This memo describes a search for the biaxial strain in the (110) plane at which Ba2ZrPbO6 (P4/mmm) has a strain normal to the plane of 0.6 %, within 0.1 %. Each run is a calculation with PET-OMat-S in UPET. Only the settings -1, -0.5, +0.5 and +1 % can be used for the calculations.

Starting at +1 %, the calculation gives -0.6 %. The value so far is too low. Since a crystal that is stretched in a plane usually gets thinner across it, the next run moves to -0.5 %, which gives 0.3 %. The straight line through the last two points crosses the target at about -1.00 %. Running at -1 %, the closest available setting, gives 0.6 %. This meets the tolerance, and no further runs are needed.